At which biaxial strain in the (010) plane does the volume per atom of CoNi2Cu (P2/m) reach 10.30 Å³, within 0.02 Å³? Calculations with PBEsol in Quantum ESPRESSO 7.5 are used to find out. For this, the options are -3.6, -2.4, -1.2 and 0 %, with nothing outside that list.

The search opens with a run at 0 %. The result is 10.60 Å³.

The value so far is too high. Since stretching a crystal usually gives it more volume, the next run uses -1.2 %, which gives 10.44 Å³.

A linear estimate from the last two runs points to about -2.2 %. The closest setting we can use is -2.4 %, and it gives 10.29 Å³.

This is close enough to 10.30 Å³, and the search ends.